**Finding the strain along [001] under uniaxial stress that gives TiRu2Mo (P4/mmm) the wanted volume per atom**

Which strain along [001] under uniaxial stress gives TiRu2Mo (P4/mmm) a volume per atom of 14.227 Å³, within 0.008 Å³? Calculations with PET-OMAD-S in UPET 0.3.1 will tell us. Our options for the calculation are 0, +1, +2 and +3 %. Any answer has to be one of these.

We start at +1 % and get 14.244 Å³.

With the value too high, and given that stretching a crystal usually gives it more volume, the next setting to try is 0 %. It gives 14.205 Å³. Between 0 % and +1 % the result crosses 14.227 Å³, but those are neighbouring settings and neither lands within the tolerance. We stop here. The best we have is +1 %, giving 14.244 Å³, and a linear estimate puts the crossing at about +0.6 %.